We search among 13 single layers for one whose in-plane Young's modulus equals 219.68 N/m to within 4.00 N/m. Each candidate is calculated in turn, using GFN1-xTB in tblite. The table below lists, for each candidate, the mean nearest-neighbour distance obtained in earlier calculations.

| candidate | mean nearest-neighbour distance (Å) |
|---|---|
| Mo3Se2S4 | 2.48 |
| Zr3SnS8 | 2.51 |
| ZrSe2 | 2.67 |
| Mo2SeS3 | 2.47 |
| B3P2N | 1.60 |
| Si3C5 | 1.61 |
| WMoSeS3 | 2.44 |
| NbMoS4 | 2.44 |
| B6PN5 | 1.48 |
| Ti3SnS8 | 2.36 |
| GaN | 1.92 |
| Si3GeC4 | 1.84 |
| PtSe2 | 2.54 |

Since earlier results for single layers show that a larger mean nearest-neighbour distance mostly goes with a lower in-plane Young's modulus, the mean nearest-neighbour distance of each candidate serves as a guide in choosing which one to try.

1. We start with Mo3Se2S4, for which the calculation gives 77.81 N/m.
2. Being below the target, the result points toward a smaller mean nearest-neighbour distance, so we calculate B6PN5 (1.48 Å) and find 219.28 N/m.

This crystal is therefore the one the search was looking for.